**Finding the share of Li replaced by K that gives LiF (rock salt) a chosen Debye temperature**

For LiF (rock salt), we search for the share of Li replaced by K that brings the Debye temperature to 394.89 K, accepting any result within 10.00 K. All runs use PBEsol in Quantum ESPRESSO. Runs are available at 0, 25, 50, 75 and 100 % and at no other settings.

We begin at 50 % and obtain 426.52 K. That is above the target. To learn which way to go we need a second point, and at 100 % the result is 333.33 K. Drawing a straight line through the last two points puts the target near 67 %. We run the closest available setting, 75 %, and obtain 371.96 K. No setting reaches the target of 394.89 K. It lies between the results for the neighbouring settings 50 % and 75 %, but neither is within the tolerance. The closest is 75 %, with 371.96 K. A straight line between the two results would reach the target at about 64 %.